# Finding the biaxial strain in the (001) plane that gives SnPbTeSe (P4/mmm) a chosen density

The goal is the biaxial strain in the (001) plane at which SnPbTeSe (P4/mmm) has a density of 6.738 g/cm³, to within 0.040 g/cm³. Each run uses PBE in VASP 6.6.1. The available settings are -3, -1.5, 0, +1.5 and +3 %. No others can be computed.

We start at 0 % and get 6.940 g/cm³. Current value: too high. Because stretching a crystal usually lowers its density, we move to +3 %. Result: 6.572 g/cm³. The linear estimate from the last two runs is about +1.6 %. We take +1.5 %, the nearest available, and obtain 6.752 g/cm³. That is within the tolerance, so no further run is needed. Total: three runs.